## Searching crystals of space group P3m1 that contain selenium for a target bulk modulus

Among 12 crystals of space group P3m1 that contain selenium, we look for one with a bulk modulus of 26 GPa, to within 1 GPa. Candidates are calculated one after another with PET-OMat-S in UPET 0.3.1. From earlier calculations, the candidates have the following mean nearest-neighbour distances:

```
candidate     mean nearest-neighbour distance (Å)
Hg6Te3Se2S                                  2.740
GaCuSeS                                     2.333
Zn2TeSe                                     2.539
SiPb3Se                                     2.885
Cd4TeSeS2                                   2.626
Cd6TeSe4S                                   2.673
Hg2TeSe                                     2.759
CuHgSeS                                     2.416
Cd2TeSe                                     2.736
Zn4Te2SeS                                   2.493
MnCuSe2                                     2.413
Zn2Be2Te2SeS                                2.395
```

For crystals of space group P3m1 that contain selenium, earlier results link mean nearest-neighbour distance and bulk modulus: where the mean nearest-neighbour distance is larger, the bulk modulus is mostly lower. This trend guides the choice. The first candidate is Hg6Te3Se2S, with a bulk modulus of 36 GPa. The value exceeds the target. A crystal with a larger mean nearest-neighbour distance is next, SiPb3Se with 2.885 Å, and it gives 26 GPa. SiPb3Se meets the target with 26 GPa.